Searching among crystals that contain bromine for a chosen maximum zone-centre phonon frequency without LO shift

We want to find, among 9 crystals that contain bromine, one whose maximum zone-centre phonon frequency without LO shift is 384.10 cm⁻¹ to within 9.00 cm⁻¹. Each candidate is calculated in turn with PBE+D3(BJ) in Quantum ESPRESSO. We begin from the volume per atom of each candidate, known from earlier calculations and shown in the table below.

| candidate | volume per atom (Å³) |
|---|---|
| Al2Se2BrCl (Pmm2) | 22.600 |
| BiBr3 (P-31m) | 35.353 |
| BeBrCl (Ima2) | 24.293 |
| LiCuBr2 (P-4m2) | 21.772 |
| CdHgBr4 (P-4m2) | 33.146 |
| Cd2AsBr (P3m1) | 31.134 |
| Ga2PBr (R3m) | 26.049 |
| RbCdBr3 (cubic perovskite) | 33.347 |
| RbGeBr3 (cubic perovskite) | 32.806 |

Earlier results for crystals that contain bromine show that those with a larger volume per atom mostly have a lower maximum zone-centre phonon frequency without LO shift. This guides the choice of the next candidate.

Starting with RbCdBr3, we obtain 161.61 cm⁻¹. This is too low, so we turn to a crystal with a smaller volume per atom: Ga2PBr, with 26.049 Å³. It gives 384.97 cm⁻¹. This is the crystal that was sought, so the search ends here.